Minimum direct gap across crystals that contain fluorine: locating a target value

The question is which of 13 crystals that contain fluorine has a minimum direct gap of 13.353 eV, within 0.400 eV. The minimum direct gap is calculated with G0W0@PBE in VASP, one candidate at a time. Structural relaxation preceded these calculations and used r2SCAN. The search can draw on the mean atomic mass, which is known for every candidate:

```
candidate                  mean atomic mass (u)
CsZnF3 (cubic perovskite)                  51.1
KCdCO3F (P-6m2)                            32.9
RbBiF6 (R-3)                               51.1
BaGeF6 (R-3m)                              40.5
RbZnCO3F (P-6m2)                           32.8
AlF3 (ReO3 type)                           21.0
YOF (R-3m)                                 41.3
CaF2 (Pmc2_1)                              26.0
KCaF3 (cubic perovskite)                   27.2
LiF (rock salt)                            13.0
Rb2NaRhF6 (Fm-3m)                          41.1
NaTl2RhF6 (Fm-3m)                          64.9
CsF (rock salt)                            76.0
```

Among crystals that contain fluorine, a higher mean atomic mass mostly goes with a smaller minimum direct gap, according to earlier results. The search uses this trend to pick the next candidate.

YOF comes first and gives 7.122 eV.

The next candidate, LiF, has a lower mean atomic mass of 13.0 u, chosen because the last result was too low. Its result is 13.735 eV.

The search therefore ends here, with this crystal as the one sought.